The target is an electronic permittivity of 3.60, with a tolerance of 0.20. There are 10 crystals that contain silicon to choose from. Each electronic permittivity comes from a PBEsol calculation in VASP 6.6.1. Previously calculated values of the band gap are shown below. Each row is one candidate.

```
candidate,structure,band gap (eV)
Si4SnC5,I-4,1.53
Hf3Si3N8,R3,2.72
KGaSiO4,P6_3,3.96
Mg4SiGeO8,F-43m,3.89
Si7PbC8,F-43m,1.45
Si2GeSnO8,Cmm2,2.39
SiGeP2O,Cc,1.05
Si2GeN4,I-42d,3.26
Mg2SiGeO6,C2/m,3.62
Li4SiGeO6,Cm,4.16
```

Candidates are chosen with one trend in mind. In earlier results for crystals that contain silicon, those with a larger band gap mostly show a lower electronic permittivity.

First, Si2GeSnO8 is calculated. It gives 3.99.

The value is too high. The next crystal, Hf3Si3N8, has a larger band gap of 2.72 eV. The result is 6.67.

The result for Hf3Si3N8 moved away from the target, against the rule of thumb. So the band gap is not all that counts. The search goes on. As the last result was too high, the search moved to a larger band gap and took Li4SiGeO6 (4.16 eV), giving 2.88.

A linear estimate from the last two results points to a band gap near 3.89 eV. The closest remaining candidate is Mg4SiGeO8 (3.89 eV). Its result is 3.21.

From a straight line through the last two results, the band gap should be about 3.57 eV. Mg2SiGeO6, with 3.62 eV, is the nearest one left. It gives 3.65.

This crystal reaches 3.60 within the tolerance. The search stops here.